Setting the pressure to reach a chosen lattice parameter c in Ta2CrN3 (P-62m)

The aim is to find the pressure that gives Ta2CrN3 (P-62m) a lattice parameter c of 2.8473 Å, to within 0.0010 Å. We run calculations with PET-OMat-S in UPET 0.3.1 to find it. Only the following settings are possible for the runs: 0, 3, 6, 9 and 12 GPa.

The first result, at 12 GPa, is 2.8330 Å.

The result was too low, so the setting had to change. From physics, pressure usually shortens the lattice parameters. This points to 6 GPa, which gave 2.8471 Å. That is close enough to the target of 2.8473 Å. The search stops here.